Which of these 13 films with (001) faces has a maximum atomic spin moment of 2.66 μB, within 0.05 μB? We calculate the maximum atomic spin moment one candidate at a time with PBEsol in GPAW 26.7.0. Earlier calculations already give the density of states near the Fermi level of each candidate, listed below.

```
candidate	crystal structure	film	DOS within 0.2 eV of the Fermi level (states/eV per atom)
Fe2C(001)	Pnnm	7.0 Å	0.9
CoCu3(001)	C2/c	3.5 Å	0.9
Fe3CoB4(001)	–	8 Å, Co at the surface	0.7
NiCu(001)	C2/m	11.5 Å	1.2
MnSi(001)	P2_13	8.9 Å	0.6
MnP(001)	Pnma	8.7 Å	0.7
Co2NiCu2(001)	Immm	12.4 Å	1.2
MnCu2Sn(001)	Cmcm	8.6 Å	0.5
Fe2CoPt(001)	Cmcm	6.1 Å	0.9
Fe2Co3(001)	C2/m	4.0 Å	1.0
Co2Cu(001)	P2/m	18.2 Å	1.1
Co5Ni(001)	P2/m	6.0 Å	1.4
Co3Ru2(001)	–	9 Å, Ru at the surface	1.4
```

Earlier results for films with (001) faces show that those with a higher density of states near the Fermi level mostly have a smaller maximum atomic spin moment. We use this to guide the choice.

We began with CoCu3(001), whose maximum atomic spin moment comes out at 1.73 μB.

Too low. Going to a lower density of states near the Fermi level, we tried MnSi(001) (0.6 states/eV per atom) and got 2.64 μB.

With that, we have found the crystal we wanted, and no further candidates need checking.